We search for the pressure that brings the lattice parameter a of Si3N4 (P31c) to 7.8151 Å. The tolerance is 0.0030 Å. All runs use PBE in GPAW. The settings available for runs are 0, 1.5, 3 and 6 GPa, and no others.

A run at 6 GPa comes first. It gives 7.7647 Å. The current value is too low. The next setting follows from physics, because pressure usually shortens the lattice parameters. We choose 3 GPa. It yields 7.7985 Å. By a linear estimate, the target lies at about 1.5 GPa. The next run is at 1.5 GPa, the nearest available setting. It yields 7.8160 Å. This falls within the tolerance of the target value, 7.8151 Å. The search ends after three runs.